Selecting from crystals that contain silicon by target transverse speed of sound

Among 10 crystals that contain silicon, the task is to find a crystal whose transverse speed of sound is 3.312 km/s to within 0.080 km/s. The transverse speed of sound is calculated with PBEsol, in VASP, candidate by candidate. Earlier calculations supply the volume per atom for the candidates, tabulated here.

| candidate | structure | volume per atom (Å³) |
|---|---|---|
| NbSi | Cmcm | 15.1 |
| Nb6SiPb | Pm-3 | 17.4 |
| ZrTaSi | Ima2 | 17.2 |
| LuNbSi2O8 | I-4m2 | 10.7 |
| Si3PbC4 | Pmm2 | 11.9 |
| Y2SiGeO7 | Cm | 13.5 |
| Hf4Si3GeS4 | I-42m | 16.3 |
| LaRh2Si2 | I4/mmm | 17.1 |
| Mg8SiSn3 | Pm-3m | 24.4 |
| Si3SnO8 | Immm | 9.0 |

Earlier results suggest that, within crystals that contain silicon, the transverse speed of sound is mostly lower where the volume per atom is larger. This informs the next choice.

The first candidate is Y2SiGeO7, with a transverse speed of sound of 3.440 km/s. That is too high. The next candidate has a larger volume per atom: NbSi (15.1 Å³), which gives 3.941 km/s. Against the rule of thumb, NbSi lands further from the target. The volume per atom alone does not decide the outcome, and the search goes on. As the value is above the target, Nb6SiPb is chosen next for its larger volume per atom of 17.4 Å³. It yields 2.842 km/s. A straight line through the last two results puts the target at a volume per atom of about 16.4 Å³. Of those left, Hf4Si3GeS4 comes nearest (16.3 Å³) and gives 3.438 km/s. Drawing a straight line through the last two points gives a volume per atom of roughly 16.5 Å³. Nearest among the rest is LaRh2Si2 (17.1 Å³), yielding 3.328 km/s. That matches the target of 3.312 km/s within the tolerance, so this is the crystal looked for, found after five runs.